For LiNbO2 (P6_3/mmc), I searched for the share of O replaced by Se that gives a lattice parameter c of 10.7739 Å within 0.1000 Å, using HSE06 in the unnamed code. The setting can only take the values 0, 2.78, 6.25 and 25 %.

Starting at 6.25 % gives 11.0225 Å. Too high. With a single point the direction is unknown, so a second run at 25 %: 11.4924 Å. Wrong direction. Going to the other side, at 0 %, gives 10.4145 Å. With the target between the values at 0 % and 6.25 %, a run at 2.78 % gives 10.5339 Å. Neither 2.78 % nor 6.25 % gets within the tolerance, although the two are neighbours and their results enclose 10.7739 Å. Closest: 2.78 % (10.5339 Å). If the value varied linearly between them, the target would be reached at about 4.5 %.

The table below lists every run from this procedure in the order it was carried out.

```
share replaced (%)	c (Å)
6.25	11.0225
25	11.4924
0	10.4145
2.78	10.5339
```